## AlN (wurtzite): maximum zone-centre phonon frequency without LO shift against biaxial strain in the (10-10) plane

For AlN (wurtzite), the maximum zone-centre phonon frequency without LO shift depends on the biaxial strain in the (10-10) plane. Using PBE in VASP, we search for the biaxial strain in the (10-10) plane that gives 727 cm⁻¹, within 1 cm⁻¹. Consider only -2.4, -1.6, -0.8 and 0 %, since runs at any other setting are not possible here.

We begin at 0 % and obtain 708 cm⁻¹.

At the outermost setting the value is too low. The remaining candidates all lie on one side, and the next is -0.8 %. This run gives 717 cm⁻¹.

Drawing a straight line through the last two results puts the target near -1.69 %. The closest setting available is -1.6 %. It gives 727 cm⁻¹.

The result is within the tolerance of the target value, so no further run is needed. The search took three runs.